Biaxial strain in the (0001) plane as a control on the effective hole mass of MgCdSn2O6 (R3)

Using PBE in VASP, we look for the biaxial strain in the (0001) plane that brings the effective hole mass of MgCdSn2O6 (R3) to 2.417 mₑ, allowing a tolerance of 0.009 mₑ. No settings other than -2, -1, 0, +1 and +2 % were considered in the runs.

The first run, at 0 %, gives 2.366 mₑ. The value is too low, but with only one point the direction is unclear. A run at +1 % gives 2.392 mₑ. A straight line through the last two runs reaches the target at about +2.0 %. The nearest available setting is +2 %, which gives 2.414 mₑ. With the result now inside the tolerance, the search ends. It required three runs in all.